**Finding the pressure that gives Zn3CdSe2S2 (P3m1) a chosen lattice parameter a**

For Zn3CdSe2S2 (P3m1) I look for the pressure at which the lattice parameter a comes to 3.9549 Å, within 0.0060 Å, using Stillinger-Weber calculations in LAMMPS 22 Jul 2025. My calculations are limited to the following settings: 0, 2, 4, 6 and 8 GPa.

Starting at 0 GPa, I find 3.9927 Å.

Since the value is too high and pressure usually shortens the lattice parameters, I shift to 2 GPa. The result there is 3.9578 Å. That is within the tolerance, so I stop here.